Finding the biaxial strain in the (001) plane at which Al3NiAg2 (P4/mmm) reaches the wanted strain normal to the plane

At what biaxial strain in the (001) plane does the strain normal to the plane of Al3NiAg2 (P4/mmm) come to 2.53 %, within 0.30 %? The runs below, done with PBEsol in SIESTA 5.4.2, answer this. Keep in mind that we can run it at -1.5, -0.75, +0.75 and +1.5 %, and at no other setting.

I started at +0.75 %, which gave −1.23 %. The value so far is too low. Since a crystal that is stretched in a plane usually gets thinner across it, the next setting belongs on the side that corrects this, so I tried −0.75 %, which gives 1.36 %. A straight line through the last two runs reaches the target at about −1.43 %. The nearest setting available is −1.5 %, which gave 2.74 %. That meets the target within the tolerance, so there was no need to go further. In all, the search used three runs.